At which share of Ca replaced by Pb does the Poisson's ratio of CaTe (rock salt) come to 0.2750, within 0.0020? To answer this, PET-OMAD-S calculations are run in UPET 0.3.1 at several settings. Calculations are possible at 0, 25, 50, 75 and 100 %. Settings in between these values are not covered.

At 25 %, the first calculation gives 0.2567. The value so far is too low, but one run gives no direction. A second run at 0 % gives 0.2463. The last two results define a straight line that reaches the target at about 69 %. Since the closest setting available is 75 %, the next run uses it and gives 0.2844. From the last two runs, a linear estimate puts the target at about 56 %. The run is made at 50 %, the nearest available setting, and gives 0.2748. With this result inside the tolerance, the workflow stops, having used four runs in total.

For reference, the following table gives each run in sequence, as it was performed.

| share replaced (%) | Poisson's ratio |
|---|---|
| 25 | 0.2567 |
| 0 | 0.2463 |
| 75 | 0.2844 |
| 50 | 0.2748 |